Biaxial strain in its plane and the band gap of BiSbIBr5 (single layer)

This section determines, by HSE06@PBE calculations in GPAW 26.7.0, the biaxial strain in its plane for which the band gap of BiSbIBr5 (single layer) is 3.160 eV, within 0.004 eV. Structural relaxation preceded these calculations and was performed with PBE. The admissible settings for a run are limited to 0, +0.75, +1.5 and +2.25 %.

The first run, at 0 %, gives 3.186 eV. At the limit of the range the value obtained was higher than required. The search therefore moves inward to +0.75 %, for which the calculation gives 3.160 eV. This satisfies the tolerance. In total the search comprised two runs.